## In search of the right biaxial strain in the (0001) plane: the effective hole mass of K2SnBiAsS6 (P3)

At which biaxial strain in the (0001) plane does the effective hole mass of K2SnBiAsS6 (P3) come to 1.17 mₑ, within 0.01 mₑ? I tried to answer this with r2SCAN calculations in VASP. The settings available to me were limited to 0, +1, +2 and +3 %.

I started at 0 % and got 1.07 mₑ. Because I had started at an extreme setting and fallen short, there was only one direction left to go. I moved to +2 % and obtained 1.17 mₑ. That is close enough to the target of 1.17 mₑ, so the search ends after two runs.